Which of 8 crystals of space group P-42m that contain tin has a minimum optical phonon frequency of 89 cm⁻¹, within 5 cm⁻¹? We answer this by calculating the minimum optical phonon frequency of one candidate after another with PET-OMat-S in UPET 0.3.1.

Earlier calculations provide the mean nearest-neighbour distance of each candidate, listed as follows.

| candidate | mean nearest-neighbour distance (Å) |
|---|---|
| Si14GeSn | 2.39 |
| MgCdCu4Sn2S8 | 2.36 |
| Al5Au4Sn3 | 2.68 |
| Si14SnC | 2.25 |
| GeSnC6 | 1.77 |
| CaCdCu4Sn2S8 | 2.39 |
| Si14SnPb | 2.42 |
| GeSnC14 | 1.68 |

The choice of candidates follows a trend from earlier results for crystals of space group P-42m that contain tin: a larger mean nearest-neighbour distance mostly comes with a lower minimum optical phonon frequency. We start with MgCdCu4Sn2S8, which gives 50 cm⁻¹. The value is too low. We therefore turn to Si14SnC, whose mean nearest-neighbour distance is smaller at 2.25 Å, and obtain 85 cm⁻¹. This matches the target of 89 cm⁻¹, so the search ends with this crystal.